A target minimum direct gap among crystals of four elements

Using VASP with r2SCAN, we calculate the minimum direct gap of 10 crystals of four elements one at a time until one comes within 0.050 eV of 1.046 eV. The crystal structures had been relaxed beforehand with PBE+D3(BJ).

The mean atomic mass is already known for each candidate and is listed below.

| candidate | structure | mean atomic mass (u) |
|---|---|---|
| HfPtSe2S2 | P2/m | 99.3 |
| LiAgAu2Cl8 | P-1 | 66.0 |
| GeSn3Se3S5 | Pm | 68.8 |
| LiP2HO6 | R32 | 16.6 |
| BiSb3Te2Se4 | Pm | 114.5 |
| WMoTeSe3 | C2/m | 107.4 |
| AsPI4N2 | Cm | 80.2 |
| ZrSn4Se2S8 | P3m1 | 65.4 |
| HfSnSeS3 | P3m1 | 78.7 |
| InSbTeSe2 | R3m | 104.4 |

The choice is guided by earlier results for crystals of four elements: those whose mean atomic mass is higher mostly have a minimum direct gap that is smaller. We begin with GeSn3Se3S5, whose minimum direct gap comes out as 0.814 eV. Too low, so a lower mean atomic mass is called for. The next choice is ZrSn4Se2S8, at 65.4 u, and it yields 1.330 eV. With the result above the target, we try LiAgAu2Cl8, whose mean atomic mass of 66.0 u is higher. Its result is 1.061 eV. This candidate meets the target. For LiAgAu2Cl8 we obtain 1.061 eV, and the search ends after three runs.